The question addressed here is which of 16 crystals that contain hafnium reaches a band gap of 4.748 eV, allowing a deviation of 0.200 eV. Candidates were calculated singly with r2SCAN in VASP 6.6.1. All calculations start from structures relaxed with PBEsol.

The following table gives the previously known mean atomic mass for every candidate.

```
candidate           mean atomic mass (u)
Zr3Hf2N5 (Immm)                       70
ZrHf3Ti2N6 (Pm)                       67
Zr3HfW2N6 (P-3m1)                     75
HfWO5 (Pmn2_1)                        63
Sr2ZrHfO6 (Pmna)                      54
HfS2 (rutile)                         81
HfTi2CN2 (I4/mmm)                     52
NaLaHf2O6 (P4/mmm)                    61
ZrHfTiPb3O9 (P3m1)                    72
ZrHfS4 (P-4m2)                        66
Zr7HfN8 (P2/m)                        58
HfMoC (P3m1)                          95
HfNi2Si2 (I4/mmm)                     70
HfSiO4 (Fmmm)                         45
HfZn2GeO6 (R3)                        48
BaSrZrHfO6 (P4mm)                     59
```

The selection is guided by earlier results for crystals that contain hafnium: in these, a higher mean atomic mass mostly goes with a smaller band gap.

Starting with ZrHf3Ti2N6, the result is 0.000 eV.

To raise the result, a candidate with a lower mean atomic mass is needed. HfSiO4, at 45 u, gives 4.826 eV.

This is the crystal that was looked for, and the search concludes after two runs.